Which of these 17 crystals that contain sulfur reaches a minimum direct gap of 3.1 eV, within 0.1 eV? We find out by running r2SCANh in VASP on one candidate after another. Before these calculations, the crystal structures were relaxed with a different method, PBE. The table below gives the mean atomic mass of each candidate, which is known beforehand.

| candidate | structure | mean atomic mass (u) |
|---|---|---|
| Pb2SeS | R-3m | 131 |
| MgPb2Se2S | P-3m1 | 105 |
| ScCuS2 | P3m1 | 43 |
| In2S3 | Imm2 | 65 |
| ZnSO4 | F-43m | 27 |
| MgCd2Se2S | P-3m1 | 73 |
| Nb2Pd3S8 | Pbam | 59 |
| Y4Sb2S3 | P-43m | 77 |
| Pb2SeS | C2/m | 131 |
| MgZnSeS | Pmm2 | 50 |
| MgSn2Se2S | P-3m1 | 75 |
| MgZn2Se2S | P-3m1 | 58 |
| ZnCdSeS | Pmm2 | 72 |
| MgCd5Te3S3 | Pm | 89 |
| HgSO4 | F-43m | 49 |
| CdHg4S5 | I-4m2 | 108 |
| Sc2PbS4 | Pnma | 61 |

For crystals that contain sulfur, earlier results suggest a simple rule: a higher mean atomic mass mostly means a smaller minimum direct gap. We follow it here.

The first candidate is Sc2PbS4, and its minimum direct gap comes out as 2.7 eV. That is too low, so next we take a crystal with a lower mean atomic mass: MgZnSeS, whose mean atomic mass is 50 u. It gives 3.1 eV. Close enough to 3.1 eV. This crystal is the one we were after.